Using VASP 6.6.1 and PBEsol, we look for the biaxial strain in the (100) plane at which the calculated volume per atom of KNaTaNbO6 (Pmmm) equals 12.15 Å³, allowing a deviation of 0.02 Å³. You are limited to the settings -2.4, -1.6, -0.8 and 0 %, and no runs can be made at values in between.

A first run at 0 % gives a value of 12.49 Å³. Our current result is too high, and we know that stretching a crystal usually gives it more volume. This tells us which side of the range to search, and the next run, with -1.6 %, gives 12.16 Å³. This result is within the tolerance, which completes the search.